## Finding the biaxial strain in the (001) plane that gives HfSnSeS3 (Cm) the in-plane stress we want

I searched for the biaxial strain in the (001) plane at which the in-plane stress of HfSnSeS3 (Cm) is -0.9 GPa, give or take 0.2 GPa, using PBE+D3(BJ) in VASP. For the setting itself, the options are limited to -2, -1, +1 and +2 %.

The first run, at -2 %, gave -2.0 GPa.

With the current value too low, and given that more stretching needs more tensile stress, the sensible next step was -1 %. It produced -1.0 GPa. Since that falls inside the tolerance, no further runs were needed. In total it took two runs.